Finding the biaxial strain in the (001) plane at which HfNbPb2O6 (P4/mmm) reaches a target volume per atom

The task is to tune the biaxial strain in the (001) plane for HfNbPb2O6 (P4/mmm) until its volume per atom is 13.81 Å³, give or take 0.02 Å³. Each run is an optB88-vdW calculation in CP2K. Runs are possible only at -1.5, -0.75, 0 and +0.75 %.

At 0 %, the first run gives 13.95 Å³. The current result is too high. We know that stretching a crystal usually gives it more volume. So we move to −1.5 %. The result there is 13.68 Å³.

The linear estimate from the last two runs is about −0.78 %. We take −0.75 %, the closest available setting. The result is 13.81 Å³. That is close enough to 13.81 Å³. We stop here.